The question is which pressure gives Cd (hcp) a mean nearest-neighbour distance of 3.027 Å, to within 0.003 Å. I answered it with PBE+D4 calculations in the unnamed plane-wave code. Runs are only available at 0, 1, 2, 3 and 4 GPa.

First run at 2 GPa, result 3.011 Å. Since pressure usually brings the atoms closer together and the value so far is too low, 0 GPa is the next setting to try. It gives 3.041 Å. Drawing a straight line through the last two results gives about 0.9 GPa. At 1 GPa, the closest setting, the result is 3.026 Å. That is within the tolerance, so the search stops here.